**Strain along [111] under uniaxial stress as a control parameter for the density of MnCoRhGe (F-43m)**

The question is at which strain along [111] under uniaxial stress the density of MnCoRhGe (F-43m) reaches 9.408 g/cm³, within 0.009 g/cm³. We answer it with r2SCAN calculations in the unnamed plane-wave code. No settings other than -2, -1, 0, +1 and +2 % can be used for a run.

At 0 %, the first calculation gives 9.390 g/cm³. Known from physics: stretching a crystal usually lowers its density. With the current value too low, the search moves to −1 % and obtains 9.434 g/cm³. Between −1 % and 0 % there is no further setting to try. Their results bracket the target of 9.408 g/cm³, but neither lies within the tolerance, so the search stops here. We report 0 % as the closest, with 9.390 g/cm³, and note that a linear interpolation places the target at about −0.4 %.